The search covers 8 crystals that contain selenium, with the goal of a maximum zone-centre phonon frequency without LO shift of 214.2 cm⁻¹ to within 9.0 cm⁻¹. Candidates are calculated one by one with vdW-DF3-opt2 as implemented in Quantum ESPRESSO. The following table gives the known mean atomic mass of every candidate.

```
candidate,structure,mean atomic mass (u)
GaInSe3,P6_3/mmc,84.29
MgAl2Se4,R-3m,56.31
SiSe2,CdI2 type,62.01
MgSc2Se4,R-3m,61.44
LiInSeS,I2_12_12_1,58.20
InSe,P-6m2,96.90
Sn3Te2Se,P-3m1,115.05
MgGa2Se4,R-3m,68.52
```

The choice is guided by earlier results for crystals that contain selenium, in which a higher mean atomic mass was mostly accompanied by a lower maximum zone-centre phonon frequency without LO shift. The first candidate is MgSc2Se4, whose maximum zone-centre phonon frequency without LO shift comes out as 349.6 cm⁻¹. Since the result is above the target, a crystal with a higher mean atomic mass is chosen next. This is InSe, whose mean atomic mass is 96.90 u, and its result is 218.9 cm⁻¹. Since this result is within the tolerance of the target value, the search among the candidates is complete.